## Finding the pressure at which Mg2TiO4 (spinel) reaches a target mean nearest-neighbour distance

Target: a mean nearest-neighbour distance of 1.8753 Å for Mg2TiO4 (spinel), with a tolerance of 0.0010 Å. We vary the pressure and calculate each case with rigid-ion Morse in LAMMPS. The settings we can actually compute are 0, 2.5, 5, 7.5 and 10 GPa, and no others.

We start at 2.5 GPa and get 1.8821 Å. The current value is too high, and pressure usually brings the atoms closer together. So the next run uses 5 GPa. The result is 1.8749 Å. That is inside the tolerance. No further runs are needed.